In this exercise, the surface energy of 15 films that contain zinc is calculated one candidate at a time, using HSE06 in the unnamed code, until one comes within 0.03 J/m² of 0.32 J/m².

From previous calculations we already know the mean nearest-neighbour distance of each candidate. These values are collected in the following table.

```
candidate          crystal structure    film  mean nearest-neighbour distance (Å)
Zn4CdTeSe4(11-20)                R3m   6.1 Å                               2.4650
ZnInAsSe(11-20)                  R3m   8.3 Å                               2.4885
ZnSe(11-20)                      R3m   6.0 Å                               2.4062
ZnGeO3(001)                     Pnma   5.0 Å                               1.8476
Ba2ZnAsN(010)                 P2_1/m   6.2 Å                               2.2338
Zn2BeTeSe2(11-20)               P3m1   8.0 Å                               2.3315
HgZnTe2(110)                   I-42d   6.7 Å                               2.6531
Mg2ZnCdSe4(100)                I-42m   5.9 Å                               2.3866
MgZnTe2(110)                   I-42d  15.5 Å                               2.6696
Zn4CdTe4Se(100)                 Imm2   4.3 Å                               2.5307
Zn2GaNO2(100)                 Cmc2_1   9.6 Å                               1.9109
ZnCN2(110)                     I-42d   6.2 Å                               1.3879
ZnMoO4(110)                     P2/c   7.2 Å                               1.7932
ZnAlPS(11-20)                    R3m  13.4 Å                               2.3080
ZnAl4As4Se(11-20)                R3m   4.0 Å                               2.3782
```

To guide the choice, we rely on earlier results for films that contain zinc: where the mean nearest-neighbour distance is larger, the surface energy is mostly lower. The first candidate is Ba2ZnAsN(010), whose surface energy comes out at 0.84 J/m². The value lies above the target, and the next choice is therefore MgZnTe2(110), with a larger mean nearest-neighbour distance of 2.6696 Å. Its result is 0.31 J/m². That matches the target of 0.32 J/m² within the tolerance, and the search is complete after two runs.